**Finding the thickness of a film with (11-20) faces that sets the mean nearest-neighbour distance of AlN (wurtzite)**

The question is at which thickness of a film with (11-20) faces the mean nearest-neighbour distance of AlN (wurtzite) reaches 1.830 Å, within 0.002 Å. Calculations with MACE-MPA-0 in MACE 0.3.16 answer it. Runs are available only at 4.7, 6.3, 7.8 and 9.4 Å.

Run one is at 9.4 Å and gives 1.859 Å. The starting setting was the most extreme one available. Its value exceeded the target. Settings on the far side do not exist, so the search moved the other way. With 7.8 Å, the value is 1.856 Å. The last change helped, but not enough. The next setting is 4.7 Å. There the value is 1.829 Å. This value lies close enough to the target of 1.830 Å. The search is complete.